Of 10 crystals of space group I4/mcm, one was sought with an elastic constant C33 of 166.4 GPa, within 6.0 GPa. The elastic constant C33 was calculated candidate by candidate, using PET-MAD-S 1.6 in UPET.

The table below records the formation energy of the candidates, taken from earlier calculations.

```
candidate  formation energy (eV/atom)
Al5Cu                           -0.04
NaGaTe2                         -0.74
RuGe2                           -0.09
Th2Al                           -0.33
Th2Zn                           -0.25
Al5Pt                           -0.47
Th2Sn                           -0.54
Ga2Pd                           -0.40
KClF4                           -1.55
Th2Ag                           -0.19
```

Previous results for crystals of space group I4/mcm had shown that the elastic constant C33 was mostly higher where the formation energy was higher. This was used to pick candidates.

A first calculation on NaGaTe2 gave an elastic constant C33 of 73.4 GPa. Since the value was too low, the next candidate needed a higher formation energy. Th2Ag, at -0.19 eV/atom, was run and gave 123.0 GPa. Below target, so the search went to Al5Cu, whose formation energy of -0.04 eV/atom is higher. Result: 169.3 GPa. Its result lay within the tolerance, so this was the crystal looked for. The search ended after three runs.